**Search over thickness of a film with (11-20) faces for a specified mean nearest-neighbour distance of Ti2BrN (P-6m2)**

At what thickness of a film with (11-20) faces does Ti2BrN (P-6m2) have a mean nearest-neighbour distance of 2.1790 Å, within 0.0006 Å? This is determined by calculation, using PBE in Quantum ESPRESSO 7.5. Runs are limited to 4.6, 6.2, 7.7 and 9.3 Å, and no intermediate settings are available.

The first run, at 7.7 Å, gives 2.2009 Å. That is too high. To establish the direction, a second run at 6.2 Å was made, giving 2.1809 Å. Moving the right way, but not far enough: the search continued to 4.6 Å, giving 2.1793 Å. That lies within tolerance, and no further runs are needed.